This section records a search for the biaxial strain in the (001) plane that brings the strain normal to the plane of Si2GeSnO8 (Pm) to -1.53 %, with a tolerance of 0.20 %. All runs use SevenNet-l3i5+D3(BJ) in SevenNet 0.13.0. Calculations are available only at the following settings: -1.5, -0.75, +0.75 and +1.5 %.

Starting at +0.75 %, the result is -0.79 %.
As the result to date is too high, and because a crystal that is stretched in a plane usually gets thinner across it, the search moves to +1.5 %. This gives -1.58 %.
This is within the tolerance, and the search ends after two runs.
An interpolation between the runs places exactly -1.53 % at about +1.453 %.